## Finding the pressure that gives LiZnAs (half-Heusler) a chosen lattice thermal conductivity at 300 K

The aim is to set the pressure so that LiZnAs (half-Heusler) reaches a lattice thermal conductivity at 300 K of 21 W/(m K), to within 1 W/(m K). Calculations with PET-MAD-S 1.6+D3(BJ) in UPET are used for this. We can only run the calculations at 0, 4, 8, 12 and 16 GPa.

A first calculation at 0 GPa gives 8 W/(m K). Starting at an extreme setting gave a value that was too low. Only one direction is now open. The next run uses 8 GPa and returns 16 W/(m K). On a straight line through the last two results, the target lies at about 13.0 GPa. At 12 GPa, the nearest available setting, we get 21 W/(m K). The target is met, so the search finishes.